### Search over strain along [0001] under uniaxial stress for the transverse strain of Al4In3As4P3 (R3m)

For Al4In3As4P3 (R3m), the strain along [0001] under uniaxial stress giving a transverse strain of 0.36 %, within 0.03 %, was sought. The runs used r2SCAN in the unnamed plane-wave code. Runs were available for -1.6, -0.8, +0.8 and +1.6 %, and only for these.

A first run was made at +1.6 %. It gave -0.33 %.

The value so far was too low. Because a crystal that is stretched in one direction usually shrinks across it, the next run used -0.8 %, which gave 0.18 %.

A linear estimate from the last two runs put the target at about -1.65 %. The run was made at -1.6 %, the closest setting available, and gave 0.36 %.

The result lay within the tolerance of the target, so no further runs were made.

The table below lists each run described above, in chronological order.

| strain (%) | transverse strain (%) |
|---|---|
| 1.6 | -0.33 |
| -0.8 | 0.18 |
| -1.6 | 0.36 |